## Selection of a crystal with a given band gap from a set of crystals that contain germanium

A band gap of 0.37 eV, within 0.08 eV, is sought among 14 crystals that contain germanium. For this purpose, the candidates are calculated individually with FLEUR MaX-R8.1 at the PBEsol level.

The following table gives the known mean atomic mass of each candidate.

<table>
<tr><th>candidate</th><th>structure</th><th>mean atomic mass (u)</th></tr>
<tr><td>Si2GeN4</td><td>Imma</td><td>26.40</td></tr>
<tr><td>Co3Ge2</td><td>P-6m2</td><td>64.41</td></tr>
<tr><td>Pd4SiGe</td><td>P-6</td><td>87.73</td></tr>
<tr><td>Si3Ge</td><td>R3m</td><td>39.22</td></tr>
<tr><td>LiAg2Ge</td><td>Heusler</td><td>73.83</td></tr>
<tr><td>Si3Ge</td><td>P-3m1</td><td>39.22</td></tr>
<tr><td>Co3SiGe</td><td>P-6m2</td><td>55.50</td></tr>
<tr><td>Ti3Co3SiGe2</td><td>P-6</td><td>54.86</td></tr>
<tr><td>ZnGeO3</td><td>R-3</td><td>37.20</td></tr>
<tr><td>Ge3C5</td><td>P-43m</td><td>34.74</td></tr>
<tr><td>Ge3N4</td><td>P6_3/m</td><td>39.13</td></tr>
<tr><td>Ag2HgGe</td><td>F-43m</td><td>122.24</td></tr>
<tr><td>MgTi2GeO6</td><td>R3</td><td>28.87</td></tr>
<tr><td>Ge2TeS</td><td>R3m</td><td>76.23</td></tr>
</table>

Among crystals that contain germanium, earlier results indicate that the band gap is mostly smaller where the mean atomic mass is higher. This trend was used in selecting candidates.

Starting with ZnGeO3, a value of 2.38 eV is obtained. A crystal with a higher mean atomic mass is required because the result lies above the target. Pd4SiGe, with a mean atomic mass of 87.73 u, is calculated next and gives 0.00 eV. Assuming a linear relation between the last two points, the target corresponds to a mean atomic mass of roughly 79.87 u. Among the candidates left, Ge2TeS is closest at 76.23 u, and it yields 0.30 eV. This crystal is thus the one sought, and no further candidates were calculated. In total, three runs were made.